At which pressure does the lattice parameter a of Lu2Bi2AsCl (P3m1) come to 3.76 Å, within 0.01 Å? I answered this with calculations using r2SCAN+D3(BJ) in VASP. Only 0, 1, 2, 3 and 4 GPa can be used as settings.

At 0 GPa, the first calculation yields 3.87 Å.

The value so far is too high. Since pressure usually shortens the lattice parameters, I moved to 1 GPa, which gave 3.83 Å.

Drawing a straight line through the two most recent results puts the target at roughly 2.8 GPa. The nearest setting I can use is 3 GPa. It gives 3.76 Å.

That is close enough to the target of 3.76 Å, and no further runs were needed.

The table below lists all runs described above, in the order in which I carried them out.

| pressure (GPa) | a (Å) |
|---|---|
| 0 | 3.87 |
| 1 | 3.83 |
| 3 | 3.76 |